**Finding the pressure that gives Ni2AsP (C2/m) a target density**

At which pressure does the density of Ni2AsP (C2/m) reach 7.45 g/cm³, within 0.02 g/cm³? We answer this with PBEsol calculations in VASP 6.6.1. Keep in mind that runs are possible only at 0, 2, 4, 6 and 8 GPa.

The first run, at 0 GPa, gives 7.13 g/cm³. The current value is too low, and since pressure raises the density, we choose 4 GPa for the next run. It yields 7.30 g/cm³.

The linear estimate from the two latest results is about 7.5 GPa. The closest setting to that is 8 GPa, which gives 7.45 g/cm³. This is close enough to 7.45 g/cm³, so the search is complete after three runs.